## Search among crystals of two elements for a target mean nearest-neighbour distance

From a set of 13 crystals of two elements, a crystal with a mean nearest-neighbour distance of 1.98 Å, allowing a deviation of 0.04 Å, is to be found. Each candidate is calculated individually in GPAW 26.7.0 at the PW91 level.

The mean atomic mass of each candidate is already known and is listed in the following table.

```
candidate   structure  mean atomic mass (u)
VPb3            Pm-3n                168.14
ZnO          wurtzite                 40.69
Si3Sn           Fm-3m                 50.74
KCl         rock salt                 37.27
GeO2           P3_221                 34.88
Ru7Si4          P-6m2                 74.53
Fe3Sn      Cu3Au type                 71.56
NiMo3      Cu3Au type                 86.64
Ag3Pt      Cu3Au type                129.67
TiPd        CsCl type                 77.14
Al4C3            R-3m                 20.57
HfC2           P6/mmm                 67.50
Pt2Ge        P6_3/mmc                154.26
```

Earlier results for crystals of two elements show that those with a higher mean atomic mass mostly have a larger mean nearest-neighbour distance. This is used to guide the choice of candidates. The first candidate is Si3Sn, for which a mean nearest-neighbour distance of 2.88 Å is obtained. The last result exceeds the target. A candidate with a lower mean atomic mass is therefore calculated: Al4C3 (20.57 u), which yields 1.98 Å. The search ends here, since this crystal reaches the target of 1.98 Å within the tolerance after two runs.